For ReWMo2Se8 (Pmm2), we need the biaxial strain in the (010) plane at which its strain normal to the plane comes to 0.97 % within 0.10 %. We find it with PBE+D3(BJ) runs in GPAW. The available settings are -2, -1, +1 and +2 %, and runs are limited to these.

Starting at -1 %, the calculation yields 0.49 %. It is known that a crystal that is stretched in a plane usually gets thinner across it. As the current value is too low, the search moves to -2 % and obtains 1.02 %. This lies within the tolerance of the target, so the search ends after two runs. Exactly 0.97 % should lie near -1.91 %, by interpolation between the runs.